We want to find the biaxial strain in the (001) plane at which Ge3SnSe4 (C2/m) has an in-plane stress of 0.564 GPa, to within 0.100 GPa, using r2SCAN calculations in VASP 6.6.1. Calculations are available only at the following settings: -1, -0.5, +0.5 and +1 %.

At -0.5 %, the first run gives -0.624 GPa. The value so far is too low. Since more stretching needs more tensile stress, the next setting to try is +1 %, which gives 1.025 GPa. A straight line through the last two runs reaches the target at about +0.58 %. The nearest available setting is +0.5 %, which gives 0.520 GPa. That is close enough to the target of 0.564 GPa, and the search stops.